**Density across crystals that contain silicon: a targeted search**

Aim: to find which of 12 crystals that contain silicon has a density of 3.70 g/cm³, within 0.20 g/cm³. The density is calculated with MACE-MPA-0 in MACE, one candidate at a time.

For each candidate the mean atomic mass is known in advance. The table gives these values.

```
candidate,structure,mean atomic mass (u)
CdCu2SiSe4,Ama2,72.9
WSiC2,P6_3mc,59.0
Ir2SiGe,P2_1/m,121.3
Co2NiPtSi2Ge2,I4mm,71.6
Si5GeSn2,Pm,56.3
HgSiN2,P3m1,64.2
ZrHfSi4,Pmma,63.7
TaSi2,Cmcm,79.0
Si5GeSn2,P3m1,56.3
Si2Ge3Pb,C222,80.2
MnFeW2Si4,Pmc2_1,73.9
Ti2SiGe3,C2,57.0
```

For crystals that contain silicon, previous results show that the density is mostly higher where the mean atomic mass is higher. The next candidate is chosen with this in mind.

1. Candidate 1: Si2Ge3Pb. Result: 5.44 g/cm³.
2. Too high. Moving to a lower mean atomic mass, the search takes Co2NiPtSi2Ge2, whose mean atomic mass is 71.6 u, and obtains 9.08 g/cm³.
3. Co2NiPtSi2Ge2 does not follow the working rule: its result lies further from the target. The mean atomic mass cannot be the whole story, so the search proceeds. Since the value lies above the target, Si5GeSn2 (P3m1) is chosen for its lower mean atomic mass of 56.3 u. Its result is 3.84 g/cm³.

The result matches the target of 3.70 g/cm³, so this crystal is the one looked for, found after three runs.